We want to find the thickness of a film with (110) faces at which CsRbPtCl6 (F-43m) has a band gap of 3.71 eV, to within 0.02 eV. The calculations are done with HSE06@PBE in GPAW. Structural relaxation was done beforehand, with PBE. No settings other than 3.7, 7.4, 11 and 14.7 Å can be used for a run.

The first run, at 14.7 Å, gives 3.31 eV. Because the opening run was made at an extreme setting and already gave a value that is too low, the search can only move in one direction. We continue with 7.4 Å, which yields 3.58 eV. The direction was right, but the step was too short. The next run is at 3.7 Å, further on. It gives 3.71 eV. The target is reached within the tolerance after three runs, and the search is complete.

All of the runs discussed so far are gathered below, in the order in which they were made.

| thickness (Å) | band gap (eV) |
|---|---|
| 14.7 | 3.31 |
| 7.4 | 3.58 |
| 3.7 | 3.71 |